This search covers 15 crystals of four elements. The target is a formation energy of −3.2138 eV/atom, within 0.1000 eV/atom, calculated with SCAN in VASP for one candidate at a time. The table below lists the volume per atom for each candidate, taken from earlier calculations.

```
candidate,structure,volume per atom (Å³)
W2Mo2Si5Ge3,Pm,13.9
Hf2WMoSi8,Cmm2,14.5
La2ScAlO6,R-3,12.0
SrHf2PbO6,Fm-3m,13.7
Pb8TeSeS6,R-3m,27.5
Pd2Pt2GeSn,Pmmm,17.5
InBAsP,Pmn2_1,18.8
Mg4HfSiO8,F-43m,10.3
Mg3SiSn2N6,P31m,12.7
Pb2SeSO6,Pm,14.9
BaPd2AsP,P4mm,21.5
AlInSbN,R3m,21.5
ZrTaNbSi6,P2,15.0
NaLaTa2O6,Fm-3m,12.7
Ti4NiPt3Ge4,R3m,16.5
```

Among crystals of four elements, a larger volume per atom has in earlier results mostly gone with a higher formation energy. The search makes use of this. First, W2Mo2Si5Ge3 is calculated, giving −0.2378 eV/atom. This is too high, so a crystal with a smaller volume per atom is taken next: La2ScAlO6, whose volume per atom is 12.0 Å³. It gives −3.8156 eV/atom. The value lies below the target. The next candidate has a larger volume per atom: SrHf2PbO6, at 13.7 Å³, which gives −3.2773 eV/atom. The crystal therefore meets the requirement, and the search stops after three runs.